### Nb (bcc): finding the right biaxial strain in the (001) plane for a target c-axis Drude plasma energy

We want the c-axis Drude plasma energy of Nb (bcc) at 9.197 eV, within 0.010 eV, and need the biaxial strain in the (001) plane that gets us there. Method: r2SCAN, program: GPAW. The available settings are limited to -3, -1.5, +1.5 and +3 %, and the answer must be sought among these.

At +3 % the first run comes out at 9.344 eV. Since the first run already used an extreme setting and its value was too high, the search can only move one way. −1.5 % is next and gives 9.202 eV. −1.5 % does it, with 9.202 eV. That is two runs in total.